Setting the density of Fe3Co2Ni7 (P-4m2) by means of biaxial strain in the (001) plane

The task is to find the biaxial strain in the (001) plane at which the density of Fe3Co2Ni7 (P-4m2) reaches 8.84 g/cm³, within 0.01 g/cm³. Calculations with SevenNet-0 in SevenNet 0.13.0 answer this. Calculations are available only at -2.4, -1.2, 0, +1.2 and +2.4 %.

The starting point is 0 %. There the value is 8.71 g/cm³. A result that is too low calls for a change of setting. The change is chosen because stretching a crystal usually lowers its density. -2.4 % is taken next. It yields 8.84 g/cm³. This value is close enough to the target. The search is complete.